Here I determine the pressure at which AlB3N4 (Imm2) reaches a band gap of 3.412 eV, within 0.030 eV, by calculation with HSE06@PBE in GPAW 26.7.0. All structures were first relaxed with PBE+D3(BJ), and I used them as they were. Runs are only possible at 0, 2, 4 and 6 GPa.

The first run, at 0 GPa, gives 3.916 eV. Starting from the extreme setting gave a value that is too high, so I move inward to 4 GPa. The result is 3.417 eV. I am now within the tolerance of the target and stop after two runs.